WC calculations in SIESTA are run on 9 crystals of four elements, one at a time, until one shows a minimum direct gap of 1.13 eV within 0.09 eV.

The mean atomic mass of each candidate is already known:

| candidate | structure | mean atomic mass (u) |
|---|---|---|
| Cs2GeSnI6 | P4/m | 121.86 |
| ZrTiSi2O8 | Immm | 26.94 |
| Al2Ga3InP6 | P3m1 | 46.98 |
| Cd3HgSeS3 | P3m1 | 89.12 |
| ScAlIn2O6 | R3 | 39.76 |
| Hf2SiSnO8 | Pm | 52.65 |
| Li2NbBiO6 | R-3 | 41.18 |
| SrCaZr2O6 | I-42m | 40.61 |
| ScTaPb2O6 | P4/mmm | 73.63 |

Earlier calculations on crystals of four elements show mean atomic masses and minimum direct gaps mostly moving in opposite directions: a higher mean atomic mass tends to come with a smaller minimum direct gap. The search relies on this.

The search starts with Al2Ga3InP6, which yields 0.95 eV.

The last result is below the target, so SrCaZr2O6 follows, whose mean atomic mass of 40.61 u is lower. It yields 3.70 eV.

A straight line through the two latest results reaches the target at a mean atomic mass near 46.56 u. Li2NbBiO6 has the closest mean atomic mass of the remaining crystals, 41.18 u, and yields 1.33 eV.

No untried candidate has a mean atomic mass between 41.18 u and 46.98 u, which is where the results and the search rule place the wanted crystal. The search therefore stops here. Of all results, the one for Al2Ga3InP6 came closest, with 0.95 eV.